The aim is to find the biaxial strain in the (001) plane at which ZnCd3Se3S (Cm) has a minimum direct gap of 1.544 eV within 0.003 eV, using HSE06@PBE calculations in GPAW. The structures had been relaxed with PBEsol before these calculations. Runs are available only at 0, +1, +2 and +3 %.

The first run, at +2 %, gives 1.463 eV. This is too low, and one run does not show which way to go, so a second run is made at +1 %. It gives 1.537 eV. The last step went the right way but not far enough, so the next run is at 0 %. It gives 1.550 eV. No setting meets the target. The neighbours 0 % and +1 % bracket 1.544 eV without either falling within the tolerance. 0 % comes closest, at 1.550 eV, and linear interpolation places the target near +0.5 %.